We want to know the pressure for which the density of CaLiAlAg (F-43m) comes to 4.24 g/cm³ within 0.03 g/cm³. Calculations with PBEsol, carried out in GPAW 26.7.0, will tell us. The calculations in this exercise can only be run at the following settings: 0, 2.5, 5, 7.5 and 10 GPa.

Our first run is at 0 GPa, and it comes out at 3.90 g/cm³. Since the value is too low and pressure raises the density, there is no need to test settings on the other side. The next run, at 2.5 GPa, produces 4.09 g/cm³. A linear estimate from the last two runs puts the target at roughly 4.5 GPa. The nearest setting available is 5 GPa, which gives 4.26 g/cm³. This lies within the tolerance of the target, so the search ends here.